Calculations in GPAW with PBEsol are used here. They should find the biaxial strain in the (010) plane at which TiTa2VC4 (P2/m) reaches a density of 10.63 g/cm³, within 0.03 g/cm³. Each run must use one of the listed settings. These are -2, -1, 0, +1 and +2 %.

The search begins at 0 %, with a result of 10.34 g/cm³.

Here the result is too low. It is known that stretching a crystal usually lowers its density. Following this, we try −2 %. It yields 10.63 g/cm³.

The result matches 10.63 g/cm³ within the tolerance. We stop here.